At which biaxial strain in the (100) plane does TiCu (P4/nmm) reach a strain normal to the plane of 3.02 %, within 0.30 %? This is determined by calculations with PET-OMAD-S in UPET 0.3.1. The permitted settings are -2.4, -1.2, +1.2 and +2.4 %. No other values can be requested.

Starting value: 1.57 % at −1.2 %. Value so far: too low. Physically, a crystal that is stretched in a plane usually gets thinner across it. The search therefore moves to −2.4 %, with the result 3.23 %. This value meets the target within the tolerance, and the search is finished after two runs. Interpolation between runs places exactly 3.02 % at about −2.25 %.